# On the pressure required for a chosen volume per atom in Al2GaInSbAs3 (Pm)

For Al2GaInSbAs3 (Pm), we seek the pressure that yields a volume per atom of 24.96 Å³ to within 0.08 Å³, by means of PET-OMAD-S calculations in UPET 0.3.1. The settings considered here are limited to 0, 1, 2 and 3 GPa.

Starting at 0 GPa, we obtain 25.57 Å³. The result to date is too high. It is established that pressure lowers the volume per atom, so the search continues with 1 GPa, for which a value of 25.13 Å³ is obtained.

Although the last step approached the target, it fell short, so a run further on, at 2 GPa, is made. This yields 24.74 Å³. No admissible setting is found: 1 GPa and 2 GPa are neighbouring settings whose results bracket 24.96 Å³, but neither lies within the tolerance. The nearest result, 25.13 Å³, is obtained with 1 GPa, and a straight line between the two results reaches the target at about 1.4 GPa.